### Finding the biaxial strain in the (001) plane that gives NaHO (P2_1/m) a target in-plane stress

This search asks which biaxial strain in the (001) plane gives NaHO (P2_1/m) an in-plane stress of -2.3 GPa, within 0.2 GPa. The calculations are done with PBEsol in the unnamed code. Runs can be done at -2, -1, +1 and +2 %, but not at any setting in between or beyond.

The first run, at -1 %, gives -1.1 GPa.

The value we have is too high, and we know that more stretching needs more tensile stress. That points us to -2 %. This run gives -2.4 GPa.

That falls close enough to -2.3 GPa, and the search is done.

If we interpolate between the runs, the value of exactly -2.3 GPa falls at about -1.92 %.